**Searching crystals with the antifluorite structure for a chosen elastic constant C12**

Using PET-OMAD-S in UPET 0.3.1, we will calculate the elastic constant C12 of 11 crystals with the antifluorite structure one by one until we find one at 97.09 GPa, allowing a deviation of 3.00 GPa. From earlier calculations we already know the mean nearest-neighbour distance of each candidate. The table lists them.

```
candidate  mean nearest-neighbour distance (Å)
Ga2Pd                                   2.5548
Al2Pd                                   2.5503
In2Pd                                   2.7537
Li2Te                                   2.7918
Al2Cu                                   2.4803
Rb2Se                                   3.4430
Hg2Ge                                   2.8458
Li2Se                                   2.5753
Be2B                                    1.9736
Ga2Pt                                   2.5631
In2Au                                   2.8315
```

Since earlier results for crystals with the antifluorite structure show that a larger mean nearest-neighbour distance mostly comes with a lower elastic constant C12, the mean nearest-neighbour distance gives us a hint about where to look.

We begin with Rb2Se. Its calculated elastic constant C12 is 10.01 GPa. That falls short, so the next candidate is Al2Pd, with a smaller mean nearest-neighbour distance of 2.5503 Å. Its result is 97.45 GPa. That value is close enough to the target of 97.09 GPa, and this crystal is the one the search was after. It took two runs.